The question addressed here is which biaxial strain in the (0001) plane brings the strain normal to the plane of SiC (R3m) to -0.535 %, to within 0.100 %, and it is answered by a series of EDIP calculations with LAMMPS. The setup permits computations at -2, -1, +1 and +2 %, and no further settings are included in the series.

Starting at -2 %, we obtain 0.921 %. As the current result is too high and a crystal that is stretched in a plane usually gets thinner across it, the search continues on the side this indicates, with -1 %. That run gives 0.479 %. Drawing a straight line through the two most recent results, we estimate that the target is reached near +1.3 %. We therefore run at +1 %, the closest available setting, and obtain -0.512 %. Since this falls inside the tolerance, the search ends, after three runs in total.